Target: an elastic constant C12 of 51.99 GPa within 2.00 GPa. Candidates: 13 crystals that contain lead. Calculations: PBE, CP2K, one at a time.

Values of mean nearest-neighbour distance from earlier calculations are as follows.

```
candidate         structure  mean nearest-neighbour distance (Å)
LaPb3            Cu3Au type                                 3.53
SnPb3                   R3m                                 3.00
SiSn2Pb                 R3m                                 2.73
LiPbP              P4_2/mmc                                 2.56
HgPbTeSe                R3m                                 2.85
SiPbC2               P6_3mc                                 1.98
TlPbI3     cubic perovskite                                 3.45
HfNiPb         half-Heusler                                 2.70
PbTe            zinc blende                                 3.18
Ge2PbSe3              P-3m1                                 2.90
Ag2Pb          antifluorite                                 2.93
Ba2HfPbO6             Fm-3m                                 2.28
SnPb3S4              P4/mmm                                 2.98
```

Earlier results for crystals that contain lead show that those with a larger mean nearest-neighbour distance mostly have a lower elastic constant C12. This guides the choice among the candidates. For HfNiPb, the first candidate, the elastic constant C12 is 69.84 GPa. Too high, so a crystal with a larger mean nearest-neighbour distance is next: SnPb3S4, with mean nearest-neighbour distance 2.98 Å. It gives 51.78 GPa. The target is 51.99 GPa, and this crystal meets it. Total: two runs.